# Search for a specific electron affinity among films with (11-20) faces

Which of the 9 films with (11-20) faces has an electron affinity within 0.090 eV of 2.891 eV? I calculated the candidates in turn with PBE, using CP2K. The geometries used here come from an earlier relaxation with PBEsol. Earlier calculations provide the band gap for every candidate, as shown in the following table.

```
candidate         crystal structure    film  band gap (eV)
NaYSO(11-20)                   P3m1   4.2 Å            2.7
Li2BrCl(11-20)                 P3m1   8.0 Å            5.3
HfSiC2(11-20)                  P3m1   6.6 Å            1.2
In2SbP(11-20)                  P3m1   6.6 Å            0.7
SrAs2O6(11-20)                P-31m   4.9 Å            3.1
MnCdTeSe(11-20)                 R3m   8.7 Å            0.6
CaAlInO4(11-20)                 R3m   8.5 Å            2.0
AlGaIn2O6(11-20)                R-3  10.5 Å            1.4
Li2HCl(11-20)                  R-3m   8.3 Å            3.6
```

For films with (11-20) faces, previous results indicate that the band gap and the electron affinity tend to move in opposite directions: where the band gap is larger, the electron affinity is mostly smaller. This informs the order of candidates.

The calculation for NaYSO(11-20), the first candidate, gives 2.196 eV.

Too low, so CaAlInO4(11-20) was next, as its band gap of 2.0 eV is smaller. The result was 2.913 eV.

With this result, the crystal sought has been found, after two runs.